Searching crystals of two elements for a target minimum direct gap

Out of 12 crystals of two elements, we want one whose minimum direct gap comes to 2.941 eV, with a tolerance of 0.200 eV. The minimum direct gap is computed with HSE06@PBE in GPAW 26.7.0, one candidate after another. Before running these calculations, we relaxed all structures with r2SCAN+rVV10. The table below lists the mean atomic mass of each candidate, which is already known.

```
candidate          mean atomic mass (u)
SiH (P-3m1)                        14.5
TlI (Cmcm)                        165.6
WCl6 (Im-3m)                       56.6
BAs (zinc blende)                  42.9
BN (P6_3/mmc)                      12.4
WO2 (P6_3/mmc)                     71.9
WS2 (P6_3/mmc)                     82.7
BN (Fmm2)                          12.4
NaCl (Cmcm)                        29.2
GeH2 (P2_12_12_1)                  24.9
MoTe2 (R3m)                       117.0
PbI2 (CdI2 type)                  153.7
```

Among crystals of two elements, a higher mean atomic mass mostly goes with a smaller minimum direct gap, according to earlier results. That helps us decide which candidate to try. Our first candidate, TlI, gives a minimum direct gap of 2.530 eV. Since the result is too low, the next candidate should have a lower mean atomic mass. We take PbI2 (153.7 u) and get 2.858 eV. With this result, the crystal we were after has been found.